We look for the biaxial strain in the (001) plane at which CrFeAs4 (P2/m) has a mean nearest-neighbour distance of 2.3924 Å, within 0.0020 Å, and run PBE calculations in VASP to find it. Runs exist only at the following settings: -2, -1, 0, +1 and +2 %.

Starting at 0 %, the calculation gives 2.4026 Å. So far the result is too high. Because stretching a crystal usually moves its atoms apart, the next run uses -2 % and obtains 2.3842 Å. A straight line through the last two runs reaches the target at about -1.1 %. The nearest available setting is -1 %, which gives 2.3932 Å. With this result inside the tolerance, the search is complete.

All runs mentioned above appear in the table below, from first to last.

| strain (%) | mean nearest-neighbour distance (Å) |
|---|---|
| 0 | 2.4026 |
| -2 | 2.3842 |
| -1 | 2.3932 |